Finding the thickness of a hydrogen-capped film with (110) faces that gives SiC (zinc blende) the minimum direct gap we want

The question here is at which thickness of a hydrogen-capped film with (110) faces the minimum direct gap of SiC (zinc blende) reaches 1.82 eV, within 0.04 eV. We'll answer it with LDA calculations in GPAW 26.7.0. The geometries come from an earlier relaxation with PBE. Keep in mind that the choices are 6.2, 9.3, 12.4 and 15.5 Å. We can't do a run at any other setting.

At 9.3 Å, the result is 2.04 eV. We're over the target. To see which way things go, we try 15.5 Å, and that gives 1.70 eV.

With the target between the runs at 9.3 Å and 15.5 Å, 12.4 Å is the natural next step. It gives 1.83 eV. That's within the tolerance of the target, so we can stop here.

The table below lists every run described so far, in the order it was made.

| thickness (Å) | minimum direct gap (eV) |
|---|---|
| 9.3 | 2.04 |
| 15.5 | 1.70 |
| 12.4 | 1.83 |